### Searching crystals that contain indium for a wanted minimum direct gap

Of 15 crystals that contain indium, I want the one whose minimum direct gap is 2.7 eV, within 0.2 eV. Calculations with HSE06 in the unnamed code are done for one candidate at a time. The structures used here come from earlier relaxations with r2SCAN.

The following table gives the known mean atomic mass for every candidate.

\begin{tabular}{lrr}
\hline
candidate & structure & mean atomic mass (u) \\
\hline
Ga4In3P7 & R3m & 60 \\
Sc2AlIn2N5 & C2/m & 42 \\
Sc4InBP6 & P3m1 & 41 \\
ScInO3 & R32 & 42 \\
AlGa2In2Sb5 & R3m & 100 \\
In6As5P & P3m1 & 91 \\
Ga2In3As5 & R3m & 86 \\
NbInO4 & C2/m & 45 \\
LiInSe2 & I-42d & 70 \\
LuInO3 & R-3c & 68 \\
In2CuAgTe4 & I-4 & 114 \\
LiInS2 & I-42d & 46 \\
ZnIn2F4 & I4/mmm & 53 \\
GaInAs2 & R3m & 84 \\
GaIn2As3 & I-4m2 & 87 \\
\hline
\end{tabular}

For crystals that contain indium, earlier results suggest that a higher mean atomic mass mostly goes with a smaller minimum direct gap, and the choice of candidates follows this.

First candidate: LuInO3, with a minimum direct gap of 3.2 eV.

Too high, so I pick LiInSe2, whose mean atomic mass is higher at 70 u. Its result is 2.6 eV.

So this is the crystal that fits the target of 2.7 eV. The search ends after two runs.